## The strain along [010] under uniaxial stress at which TaNbO5 (P2_1/m) reaches a given minimum direct gap

This part of the data set asks at which strain along [010] under uniaxial stress the minimum direct gap of TaNbO5 (P2_1/m) reaches 2.19 eV, within 0.01 eV. The answer comes from calculations with PBE in VASP. The data set contains runs for -2.4, -1.2, 0, +1.2 and +2.4 %, and for no other settings.

At +1.2 %, the first calculation gives 2.07 eV. The result lies below the target. To learn which way to go, a second run is made at +2.4 %, giving 1.98 eV.

From a straight line through the last two points, the target lies at about -0.4 %. The run at 0 %, which is closest to that, gives 2.13 eV. Drawing a straight line through the last two results puts the target near -1.0 %. The closest setting that can be used is -1.2 %, and it gives 2.19 eV. This is within the tolerance, and the search ends after four runs.